Which strain along [100] under uniaxial stress gives AlGa2N3 (Cm) a band gap of 2.45 eV, within 0.01 eV? Calculations with PBE+D3(BJ), carried out in GPAW, settle this. The atomic positions and cell shapes had been optimised with PBEsol in advance. No settings other than -1.5, 0, +1.5 and +3 % can be run.

Starting at +1.5 %, the calculation returns 2.57 eV.

This value is too high. One run does not show which way to move, so a second run is made at -1.5 %. It gives 2.70 eV.

The last two runs define a straight line that meets the target at roughly +4.3 %. The setting +3 % lies closest to this. It gives 2.45 eV.

This meets the target of 2.45 eV within the tolerance. Three runs were needed in total.